Which of 9 films with (100) faces that contain oxygen reaches an ionisation energy of 10.0 eV, within 0.1 eV? We compute candidates one by one using HSE06@PBE in GPAW. We take structures that were relaxed beforehand with r2SCAN, not with the method of these calculations. Earlier calculations give the band gap for each candidate, listed in the table below.

| candidate | crystal structure | film | band gap (eV) |
|---|---|---|---|
| YOF(100) | P4/nmm | 5.7 Å | 4.8 |
| ZrO2(100) | P4_2/nmc | 5.4 Å | 4.4 |
| Li2SO4(100) | P2_1/c | 8.1 Å | 7.6 |
| SiO2(100) | rutile | 8.4 Å | 6.7 |
| CaLaAlO4(100) | I4mm | 9.3 Å | 4.2 |
| ZrSO(100) | P4/nmm | 9.0 Å | 2.7 |
| TaAlO4(100) | C2/m | 11.6 Å | 5.9 |
| CsRbO2(100) | Imm2 | 4.2 Å | 2.4 |
| MgTaNbO6(100) | P-42_1m | 7.1 Å | 4.8 |

The choice follows a trend from earlier results: in films with (100) faces that contain oxygen, the band gap and ionisation energy mostly rise together, so a larger band gap points to a higher ionisation energy.

The calculation for CsRbO2(100), our first pick, gives 3.2 eV. We need a higher value and turn to SiO2(100), with a larger band gap of 6.7 eV. It returns 10.0 eV. The result meets the target of 10.0 eV, so this crystal is the answer.